# Finding a match for a specified formation energy among crystals with the zinc-blende structure

We searched among 11 crystals with the zinc-blende structure for one with a formation energy of −1.03 eV/atom, within 0.08 eV/atom, calculating the formation energy with optB88-vdW in SIESTA 5.4.2 for one candidate at a time.

The table below lists the volume per atom of each candidate, as known from earlier calculations.

<table>
<tr><th>candidate</th><th>volume per atom (Å³)</th></tr>
<tr><td>GeTe</td><td>39.4</td></tr>
<tr><td>PbO</td><td>23.0</td></tr>
<tr><td>SiC</td><td>10.7</td></tr>
<tr><td>SiSn</td><td>28.6</td></tr>
<tr><td>ZnSe</td><td>24.1</td></tr>
<tr><td>GaN</td><td>11.9</td></tr>
<tr><td>SrO</td><td>21.9</td></tr>
<tr><td>InSb</td><td>36.8</td></tr>
<tr><td>AlN</td><td>10.8</td></tr>
<tr><td>BAs</td><td>14.4</td></tr>
<tr><td>AlAs</td><td>23.9</td></tr>
</table>

Earlier results for crystals with the zinc-blende structure show that those with a larger volume per atom mostly also have a higher formation energy, and this trend guided the choice among the candidates.

For the first candidate, SrO, we obtain a formation energy of −3.00 eV/atom. This is below the target, so we turned to a crystal with a larger volume per atom, namely GeTe (39.4 Å³), which gives 0.15 eV/atom. As the value lies above the target, the search continued with SiSn, which has a smaller volume per atom of 28.6 Å³ and gives 0.15 eV/atom. This is above the target, so we turned to a crystal with a smaller volume per atom, namely AlAs (23.9 Å³), which gives −0.62 eV/atom. A straight line through the last two results puts the target at a volume per atom of about 21.4 Å³. Of those left, PbO comes nearest (23.0 Å³), and it gives −1.08 eV/atom. Its value matches the target of −1.03 eV/atom within the tolerance, so this is the crystal that was sought.